For Zn2GeSnO6 (R3), the biaxial strain in the (0001) plane is sought that gives a minimum direct gap of 3.76 eV to within 0.02 eV. Each setting is evaluated with GLLB-SC in GPAW 26.7.0. The geometries come from an earlier relaxation with r2SCAN. Runs can be carried out at 0, +0.75, +1.5 and +2.25 %, and at no other settings.

A first calculation is made at 0 % and gives 3.92 eV.
Because the opening run at the extreme end of the range already produced a value above the target, the search could move in one direction only. At +0.75 % the result was 3.82 eV.
A linear estimate based on the last two results gives about +1.20 %. At +1.5 %, the nearest available setting, the value is 3.71 eV.
The target 3.76 eV falls between the results for +0.75 % and +1.5 %, which are adjacent settings. Both miss the tolerance. Closest: +1.5 %, at 3.71 eV. A straight line between the two results crosses the target near +1.16 %.